**Search over strain along [010] under uniaxial stress for a target volume per atom of Si3GeO8 (C2)**

The target is a volume per atom of 14.06 Å³ for Si3GeO8 (C2), with a tolerance of 0.03 Å³. The setting varied is strain along [010] under uniaxial stress, and each point is calculated with SevenNet-l3i5+D3(BJ) in SevenNet. No settings other than -2.4, -1.2, 0, +1.2 and +2.4 % can be run.

A first calculation at −2.4 % returns 13.80 Å³. The search moves to −1.2 %, because the value is too low and stretching a crystal usually gives it more volume. The result there is 13.93 Å³. By a linear estimate, the target lies at about 0.0 %. The next run uses 0 %, the nearest available, and gives 14.06 Å³. This is within the tolerance, so the search ends after three runs.

For reference, the full sequence of runs is tabulated below.

| strain (%) | volume per atom (Å³) |
|---|---|
| −2.4 | 13.80 |
| −1.2 | 13.93 |
| 0 | 14.06 |